## Matching a wanted minimum optical phonon frequency within crystals of space group P3m1

Target: minimum optical phonon frequency of 166.6 cm⁻¹ ± 6.0 cm⁻¹ among 15 crystals of space group P3m1. Candidates are calculated one by one with PBEsol in GPAW 26.7.0.

The candidates and their bulk moduli, as found in earlier calculations, are as follows.

```
candidate  bulk modulus (GPa)
Mg2SeS                  52.57
Al2PN                  117.07
ZnSiN2                 185.36
Cd2HgTe2S               46.02
AlInSbN                 72.50
InAlN2                 163.33
Al4Sb2AsP               63.66
AlIn2P2N                86.95
Al2BiAs                 54.36
TiTaMo                 193.44
MoSi3C4                226.59
Zn3BeS4                 82.09
ScInN2                 140.19
GeSn2Te2S               44.01
Zn2HgTeS2               58.03
```

Earlier results for crystals of space group P3m1 show that those with a higher bulk modulus mostly have a higher minimum optical phonon frequency. This guides the choice of the next candidate.

AlInSbN is calculated first and gives 59.1 cm⁻¹.

To bring the value up, TiTaMo is chosen for its higher bulk modulus (193.44 GPa). Result: 165.6 cm⁻¹.

This crystal is the one that was looked for, and the search ends.